This entry seeks, among 13 sheets that contain aluminium, one with a band gap of 4.5 eV, within 0.2 eV. The band gap is calculated for one candidate at a time with PBEsol in SIESTA 5.4.2. Each candidate's mean nearest-neighbour distance, taken from earlier calculations, is shown in the following table.

```
candidate,mean nearest-neighbour distance (Å)
LiAlI4,2.78
TaAlTe2Se2,2.63
AlClO,2.02
AlPd4RuI2,2.70
Al2SeS,2.40
Al2TeSe,2.57
LiAlCl4,2.35
AlSb,2.80
NbAlTe2Se2,2.63
AlCl3,2.34
LiAlBr4,2.53
AlPTe2Se2,2.58
VAlTe2Se2,2.57
```

Earlier results for sheets that contain aluminium show that those with a larger mean nearest-neighbour distance mostly have a smaller band gap. This guides the choice among the candidates.

For AlClO, the first candidate, the calculation gives 6.0 eV.

Since the result exceeds the target, AlCl3 follows, its mean nearest-neighbour distance being larger at 2.34 Å. The result is 5.4 eV.

Too high a value calls for a larger mean nearest-neighbour distance. The candidate LiAlCl4, with 2.35 Å, is calculated next and gives 4.6 eV.

With 4.6 eV, LiAlCl4 meets the target of 4.5 eV. The search took three runs.